## Finding a match for a given elastic constant C11 in crystals that contain silicon

Search among 9 crystals that contain silicon for an elastic constant C11 of 248.86 GPa, tolerance 10.00 GPa. Method: LAK in VASP 6.6.1, one candidate per run.

The candidates and their mean nearest-neighbour distance, as found in earlier calculations, are as follows.

```
candidate     structure  mean nearest-neighbour distance (Å)
SiGe        zinc blende                               2.4322
HfSiC2            P-4m2                               2.0068
FeSi              P2_13                               2.2729
Si3Sn             P-4m2                               2.4587
SiGe               R-3m                               2.4175
SiC         zinc blende                               1.8908
SiSn        zinc blende                               2.6415
HfPtSi     half-Heusler                               2.6407
Si3Ge             P-4m2                               2.3869
```

Guide for the choice: among crystals that contain silicon, a larger mean nearest-neighbour distance has mostly come with a lower elastic constant C11 in earlier results.

Run 1 is SiC. The elastic constant C11 comes out at 417.93 GPa.

Too high. We choose FeSi, with a larger mean nearest-neighbour distance of 2.2729 Å. It gives 450.33 GPa.

For FeSi the result moved away from the target. The mean nearest-neighbour distance is a rough guide only. We continue. With the value too high, the next candidate is HfPtSi, with a larger mean nearest-neighbour distance (2.6407 Å). It yields 242.22 GPa.

This is the crystal in question, and the search is done.